At which biaxial strain in the (001) plane does the density of BP (zinc blende) come to 3.10 g/cm³, within 0.01 g/cm³? We determine this with PET-OMat-S in UPET. Calculations are possible at -3, -1.5, 0, +1.5 and +3 % and at no intermediate or further settings.

Our first run uses +3 % and returns 2.82 g/cm³. The value so far is too low. Since stretching a crystal usually lowers its density, the next run moves to 0 %, which gives 2.95 g/cm³. A straight line through the two latest results crosses the target near -3.5 %. We therefore calculate at -3 %, the nearest setting, and get 3.10 g/cm³. With this value inside the tolerance, no further run is needed.